We seek the thickness of a film with (001) faces for which the mean nearest-neighbour distance of YP (rock salt) equals 2.7425 Å within 0.0005 Å. The calculations are done with LDA using the unnamed code. Only the settings 8.4, 11.2, 14 and 16.8 Å were available for the runs.

A first calculation at 8.4 Å returns 2.7408 Å. Since the first setting lies at one end of the range, a result that is too low leaves only one side open. The search moves to 14 Å. This run gives 2.7487 Å.

The target lies between the results at 8.4 Å and 14 Å. The next run is at 11.2 Å, between them. It gives 2.7428 Å. This is close enough to the target value of 2.7425 Å. The search therefore ends.